The volume per atom of CaFe2As2 (I4/mmm) should reach 15.85 Å³ within 0.03 Å³. The biaxial strain in the (110) plane is varied to find the point. Method: TPSS, program: VASP 6.6.1. The choice is limited to -2.4, -1.6, -0.8 and 0 %. Runs at other settings are not possible.

The first run is at -0.8 %. It gives 16.03 Å³. Stretching a crystal usually gives it more volume. The value so far is too high. So -2.4 % is tried next. It gives 15.64 Å³. Drawing a straight line through the two latest runs points to about -1.54 %. So the next run is at -1.6 %, which gives 15.83 Å³. This lies within the tolerance. The search ends.